## Screening crystals that contain nitrogen for a target minimum direct gap

Which of 8 crystals that contain nitrogen has a minimum direct gap of 3.12 eV, to within 0.09 eV? We calculate the minimum direct gap for one candidate at a time, using PBE in PySCF 2.15.1. Before these calculations, the crystal structures were relaxed with a different method, PBEsol. The table below lists the mean atomic mass of each candidate, which is already known.

| candidate | mean atomic mass (u) |
|---|---|
| Ge3N4 (P6_3/m) | 39.1 |
| Zr3N4 (Fd-3m) | 47.1 |
| Sc2AlInN4 (P4/mmm) | 36.0 |
| Al2GaIn3N6 (P31m) | 46.0 |
| InBN2 (P3m1) | 38.4 |
| Al2GaN3 (P3m1) | 27.6 |
| BN (zinc blende) | 12.4 |
| Ga3InN4 (P3m1) | 47.5 |

Among crystals that contain nitrogen, a higher mean atomic mass has mostly gone with a smaller minimum direct gap in earlier results, and this helps us decide what to try next.

The search starts with Sc2AlInN4, for which we obtain 0.84 eV.

Too low. Following the rule of thumb, we move to a lower mean atomic mass and try Al2GaN3 (27.6 u), which gives 3.11 eV.

The result is near enough to 3.12 eV, and this crystal is the one we wanted.